Biaxial strain in the (0001) plane required for a target Fermi velocity in TiCrCN (R3m)

A target Fermi velocity of 2.75 ×10⁵ m/s, with a tolerance of 0.04 ×10⁵ m/s, is set for TiCrCN (R3m). The required biaxial strain in the (0001) plane is located by calculations with PBEsol in SIESTA 5.4.2. The available settings are limited to -2, -1, 0, +1 and +2 %.

The first run, at 0 %, gives 2.55 ×10⁵ m/s.

A second run at -1 % is needed, because the first value is too low and one run gives no direction. It yields 2.31 ×10⁵ m/s.

The last two runs, joined by a straight line, point to about +0.8 %. The nearest setting that can be used is +1 %, where 2.76 ×10⁵ m/s is found.

This is within the tolerance, and the search ends after three runs.